This entry looks for the biaxial strain in the (10-10) plane at which GaN (wurtzite) has a band gap of 3.29 eV, within 0.03 eV. The runs use HSE06 in VASP. r2SCAN was used for the preceding structure relaxation. Calculations can be run at -2, -1, 0, +1 and +2 % and at no other settings.

The search starts at 0 %. The result there is 3.19 eV.

The value is below the target. A second run at −1 % is needed to find the direction. It gives 3.28 eV.

This is within tolerance. The search ends at −1 %, with 3.28 eV, after two runs.